Aim: among 9 films with (001) faces, find one with a net spin moment per atom of 0.714 μB, within 0.010 μB. Candidates are calculated one by one with PW91 in GPAW. Relaxation of the structures was done earlier with PBE, not with the method used here.

The density of states near the Fermi level of every candidate is known from earlier calculations and listed below.

| candidate | crystal structure | film | DOS within 0.2 eV of the Fermi level (states/eV per atom) |
|---|---|---|---|
| CoNiPt(001) | – | 13 Å, Pt at the surface | 1.243 |
| FeReMo(001) | – | 13 Å, Re at the surface | 1.010 |
| MnSi(001) | P2_13 | 6.8 Å | 0.592 |
| Co(001) | fcc | 7.0 Å | 1.214 |
| Ga2Fe5B3(001) | – | 7 Å, Ga at the surface | 0.682 |
| Co2Ni2AuPt(001) | – | 13 Å, Au at the surface | 1.294 |
| FeB(001) | – | 7 Å, B at the surface | 0.812 |
| FeMo2(001) | – | 13 Å, Mo at the surface | 0.918 |
| Ni2Cu3(001) | – | 13 Å, Ni at the surface | 1.037 |

For films with (001) faces, earlier results suggest that the net spin moment per atom is mostly larger where the density of states near the Fermi level is higher, so the choice follows the density of states near the Fermi level.

Ga2Fe5B3(001) comes first. Its net spin moment per atom is 0.690 μB. Since the result falls short of the target, the next candidate is chosen with a higher density of states near the Fermi level. This is FeB(001), with a density of states near the Fermi level of 0.812 states/eV per atom, and its calculation yields 0.717 μB. With this result the search has found its crystal, after two runs.